The question is which of 15 crystals that contain aluminium reaches an elastic constant C11 of 252.0 GPa, within 10.0 GPa. Each candidate is calculated in turn, with PET-MAD-S 1.6 in UPET. Table: formation energy for each candidate, from earlier calculations.

| candidate | structure | formation energy (eV/atom) |
|---|---|---|
| BaAlSn | P-6m2 | -0.578 |
| Al3AsP2 | I-4m2 | -0.690 |
| ScAlAs2 | P3m1 | -0.785 |
| AlMoN | P4/nmm | -0.257 |
| NbAlPtRu | P4mm | -0.695 |
| YAlGa2N4 | P-42m | -1.008 |
| AlIn3Sb2As2 | R3m | -0.301 |
| ScAl2GaN4 | P-42m | -1.383 |
| Ti3AlB2 | P6_3/mmc | -0.375 |
| Al5In2BN8 | P3m1 | -0.980 |
| BaAlCuH6 | F-43m | -0.169 |
| Al4GaN5 | I-4 | -1.445 |
| VZn2Al | P4/mmm | -0.190 |
| Al2InN3 | I4/mmm | -0.759 |
| Al2InBi3 | P3m1 | -0.020 |

Guide for the search: in earlier results for crystals that contain aluminium, the elastic constant C11 is mostly lower where the formation energy is higher.

Start with YAlGa2N4. The run gives 230.8 GPa. Below the target. Next candidate: ScAl2GaN4, with a lower formation energy of -1.383 eV/atom. Result: 248.9 GPa. It meets the target of 252.0 GPa within the tolerance. The search stops after two runs.